# A screen of films with (001) faces that contain silver for a chosen work function

Here the aim was a work function of 4.326 eV, within 0.020 eV, among 10 films with (001) faces that contain silver. Each candidate was calculated in turn at the PBEsol level in the unnamed plane-wave code. For each candidate, the table below lists the mean nearest-neighbour distance from earlier calculations.

```
candidate,crystal structure,film,mean nearest-neighbour distance (Å)
Mg2AgHg3(001),–,"14 Å, Ag at the surface",2.8453
Al2In3Ag2(001),–,"7 Å, Al at the surface",2.8274
ZrAg(001),P4/nmm,13.1 Å,2.8631
Zr2Ag(001),–,"12 Å, Zr at the surface",2.9611
Cu2AgSn(001),Cmcm,4.4 Å,2.6304
Ti2Ag3(001),–,"10 Å, Ti at the surface",2.8458
CuAgSn(001),I4/mmm,13.3 Å,2.6887
Ag(001),fcc,10.3 Å,2.8419
Cu2Ag2PdSn(001),–,"13 Å, Pd at the surface",2.6587
In5Ag2(001),C2/m,21.3 Å,2.9694
```

Earlier results for films with (001) faces that contain silver show that those with a larger mean nearest-neighbour distance mostly have a smaller work function, and this trend guided the choice of candidates.

We began with CuAgSn(001), whose work function comes out as 4.538 eV. With the value above the target, we turned to Ag(001), whose mean nearest-neighbour distance is larger at 2.8419 Å, giving 4.320 eV. The search among crystals stopped here, with the sought crystal identified after two runs.